Matching a wanted minimum direct gap within crystals of space group Cm that contain tellurium

Which of 10 crystals of space group Cm that contain tellurium has a minimum direct gap of 0.349 eV, within 0.040 eV? The minimum direct gap is calculated for one candidate at a time with r2SCAN+rVV10 in VASP. The geometries come from an earlier relaxation with r2SCAN+D3(BJ).

For every candidate, the mean atomic mass is known in advance:

| candidate | mean atomic mass (u) |
|---|---|
| W2TeSe2S | 114.21 |
| GeSnBi4Te8 | 146.29 |
| BiSb5Te9 | 131.08 |
| Al6Te2Se3S | 57.17 |
| Bi2As4Te8Se | 121.16 |
| In6Te2Se3S | 101.09 |
| Sc4Bi2Te8Se | 113.17 |
| Ga6Te2Se3S | 78.54 |
| Ga2In4TeSe5 | 93.43 |
| BiSb3Te2Se4 | 114.53 |

The choice of candidate follows a pattern seen earlier for crystals of space group Cm that contain tellurium. Where the mean atomic mass is higher, the minimum direct gap is mostly smaller.

The calculation for Sc4Bi2Te8Se, the first candidate, gives 0.892 eV. The last value is too high. A higher mean atomic mass points to GeSnBi4Te8, at 146.29 u, which gives 0.268 eV. Since the value falls short of the target, BiSb5Te9 follows, with a lower mean atomic mass of 131.08 u. It yields 0.329 eV. This crystal is therefore the one sought, and the search ends after three runs.